Here we search for the pressure that brings the lattice parameter c of Ga6In2Te3Se5 (P3m1) to 32.662 Å, to within 0.050 Å. Each trial is a calculation with r2SCAN+D3(BJ) in VASP. Only 0, 0.5, 1 and 2 GPa are available as settings for the runs, and any answer must be chosen from among them.

A first run at 0.5 GPa gives us 32.792 Å.

Because the current value is too high, we need to push it the other way. Here a basic physical fact helps: pressure usually shortens the lattice parameters. Following it, we choose 2 GPa and obtain 32.053 Å.

With the target enclosed by the results at 0.5 GPa and 2 GPa, we calculate at 1 GPa in between and obtain 32.520 Å.

Here the search ends without a match. The settings 0.5 GPa and 1 GPa sit next to each other, and the target 32.662 Å falls between their results, but both miss it by more than the tolerance allows. The nearest is 0.5 GPa, which gives 32.792 Å, and drawing a straight line between the two results suggests the target would be met at about 0.74 GPa.

Before moving on, let us collect the runs we have just described in one table, keeping the order in which they were done.

| pressure (GPa) | c (Å) |
|---|---|
| 0.5 | 32.792 |
| 2 | 32.053 |
| 1 | 32.520 |